# Searching crystals of three elements for a target effective hole mass

The question here is which of the 12 crystals of three elements comes to an effective hole mass of 0.6 mₑ, to within 0.1 mₑ. Calculations are done one candidate at a time, with rev-vdW-DF2 in CP2K. The crystal structures had been relaxed beforehand with r2SCAN, not with the method used for these calculations.

Previous calculations supply the minimum direct gap of each candidate, shown in the table that follows.

| candidate | minimum direct gap (eV) |
|---|---|
| Al7As6P (R3m) | 2.025 |
| Zn3Te2Se (P3m1) | 0.419 |
| ScInN2 (Pmmn) | 1.926 |
| MgSO4 (Cmcm) | 5.807 |
| Sc3InN4 (C2/c) | 1.127 |
| Si5GeN8 (Pm) | 4.256 |
| GeSnC2 (Cm) | 2.192 |
| In2Sn2O7 (Fd-3m) | 0.569 |
| Ta3NbN4 (C2) | 0.788 |
| Na2MoO4 (spinel) | 4.480 |
| Si3GeO8 (P2/m) | 3.905 |
| NaPF4 (R-3m) | 3.228 |

Earlier work on crystals of three elements suggests that their minimum direct gaps and effective hole masses mostly rise together, a larger minimum direct gap going with a larger effective hole mass. That guided the selection here.

MgSO4 is calculated first and gives 2.0 mₑ. To bring the value down, a candidate with a smaller minimum direct gap is needed. Na2MoO4, whose minimum direct gap is 4.480 eV, gives 6.0 mₑ. Na2MoO4 did not follow the expected tendency and moved away from the target, so minimum direct gap is only a partial guide. Further candidates follow. With the result too high, the next choice is Zn3Te2Se, which has a smaller minimum direct gap (0.419 eV). The calculation gives 0.2 mₑ. Taking the last two results as points on a straight line places the target at a minimum direct gap near 0.699 eV. With 0.788 eV, Ta3NbN4 is the nearest remaining candidate. It gives 0.2 mₑ. To bring the value up, a candidate with a larger minimum direct gap is needed. Sc3InN4, whose minimum direct gap is 1.127 eV, gives 0.6 mₑ. This crystal is therefore the one sought, and the search ends here.